The lattice parameter a of Li2S (antifluorite) is to be brought to 5.84 Å (tolerance 0.02 Å) by varying the share of S replaced by Se. Each run uses PBE in VASP 6.6.1. Available settings for the runs: 0, 25, 50, 75 and 100 %. No other values can be run.

First run at 0 %: 5.70 Å.
The starting setting was the end of the available range, and its value was too low. The search can move in one direction only. Next: 50 %, giving 5.85 Å.
The target was 5.84 Å, and this result is within tolerance. Done.
For exactly 5.84 Å, interpolation gives about 46.7 %.